Calculations with SCAN, performed in VASP 6.6.1 for one candidate at a time, are used to find which of 11 crystals that contain rhodium has a formation energy of -2.0919 eV/atom to within 0.0700 eV/atom. Known values of the mean atomic mass are listed for each candidate in the table below.

| candidate | structure | mean atomic mass (u) |
|---|---|---|
| Li2InRhO4 | P-3m1 | 36.95 |
| RhIr | R-3m | 147.56 |
| TaRh | P4/nmm | 141.93 |
| Li2AlRhO4 | P-3m1 | 25.97 |
| NbAl5Rh4 | P4/mmm | 63.95 |
| Ti2Al2Cu2PtRh | P-4m2 | 71.85 |
| Co2AgRh | P3m1 | 82.16 |
| RhRu3 | Cu3Au type | 101.53 |
| PtRhSi | half-Heusler | 108.69 |
| Li2GaRhO4 | P-3m1 | 31.31 |
| AgRhRu2 | P3m1 | 103.23 |

In earlier results for crystals that contain rhodium, the crystals with a higher mean atomic mass mostly also have a higher formation energy. The search makes use of this.

RhRu3 is calculated first. Its formation energy is 0.0928 eV/atom.

This is too high, so a crystal with a lower mean atomic mass is taken next. The choice is Li2AlRhO4, with a mean atomic mass of 25.97 u, and it gives -2.0551 eV/atom.

It is thus the crystal that was sought, and the search ends here.